I sought the biaxial strain in the (001) plane at which the volume per atom of AlGaB4N6 (Pm) comes to 7.415 Å³ with a tolerance of 0.020 Å³, running CHGNet 0.3.0 calculations in the chgnet package at several settings. Calculations are available only at the following settings: -3, -2, -1 and 0 %.

At 0 %, the starting point, the result is 7.530 Å³. The value so far is too high. Since stretching a crystal usually gives it more volume, I move to -2 %, which gives 7.330 Å³. The straight line through the previous two results meets the target near -1.2 %. I chose -1 % as the closest setting and obtained 7.427 Å³. The result falls within the tolerance, and three runs were enough to reach it.